The task is to find which of 14 crystals of three elements has a density of 4.237 g/cm³, within 0.200 g/cm³. The density is calculated for one candidate at a time with LDA in SIESTA 5.4.2.

The table below gives the mean atomic mass for each candidate.

| candidate | mean atomic mass (u) |
|---|---|
| SiPbP2 (R3m) | 74 |
| MoSn2Te6 (R-3) | 122 |
| Li2CuGe (F-43m) | 38 |
| Zn3TeS2 (P3m1) | 65 |
| In4As3P (P-43m) | 89 |
| TiSn2Se6 (R-3) | 84 |
| WMo3Te8 (Imm2) | 124 |
| CaCuP (P6_3/mmc) | 45 |
| Pb4Se3S (P-6m2) | 137 |
| MoPN3 (Amm2) | 34 |
| HfNbO4 (I4_1/amd) | 56 |
| ZrTiN2 (P4/mmm) | 42 |
| Hf2CO (R-3m) | 96 |
| KScO2 (R-3m) | 29 |

Among crystals of three elements, a higher mean atomic mass has mostly been found together with a higher density in earlier results. This trend is used to select candidates.

The search starts with KScO2, which gives 3.718 g/cm³. The result falls short of the target. The next candidate has a higher mean atomic mass: Li2CuGe (38 u), which gives 5.023 g/cm³. The linear estimate is a mean atomic mass of about 33 u. Among the candidates not yet calculated, MoPN3 is closest with 34 u. It gives 4.268 g/cm³. This crystal is the one sought, and the search ends.